This search runs through 8 crystals with the half-Heusler structure, one MACE-MPA-0 calculation in MACE at a time, until a formation energy of −0.1037 eV/atom, within 0.0200 eV/atom, turns up.

Each candidate's volume per atom comes from earlier calculations and appears in the table below.

| candidate | volume per atom (Å³) |
|---|---|
| HfCoBi | 19.86 |
| HfNiGe | 16.74 |
| TiCoBi | 18.19 |
| ZrPtSi | 19.11 |
| ZrRuSi | 18.42 |
| PdMoSi | 16.41 |
| ZrCoBi | 19.96 |
| NiSiAs | 15.41 |

Earlier data on crystals with the half-Heusler structure suggest that the volume per atom and the formation energy move apart: a larger volume per atom mostly comes with a lower formation energy. The choice of candidates follows this. First up is TiCoBi, yielding −0.3184 eV/atom. That is too low, so we pick a crystal with a smaller volume per atom: HfNiGe, with 16.74 Å³. It gives −0.7167 eV/atom. The value for HfNiGe moves the wrong way. Other factors besides the volume per atom are at work, so we keep searching. To raise the value, we try NiSiAs, with a volume per atom of 15.41 Å³, which is smaller. It returns −0.1135 eV/atom. This crystal fits the target, and the search finishes after three runs.